**Finding the strain along [0001] under uniaxial stress that gives B2SbAs (R3m) the volume per atom we want**

Which strain along [0001] under uniaxial stress gives B2SbAs (R3m) a volume per atom of 15.76 Å³, to within 0.01 Å³? We find out by calculating with MACE-MPA-0+D3(BJ) in MACE. Here the calculations cover -2, -1, 0, +1 and +2 % and no other settings.

Our first try is at 0 %, and it comes out at 15.82 Å³.

Right now we are too high. Here the physics helps: stretching a crystal usually gives it more volume. That points us to −1 %, which gives 15.76 Å³.

We now hit 15.76 Å³ within the tolerance, which finishes the search after two runs.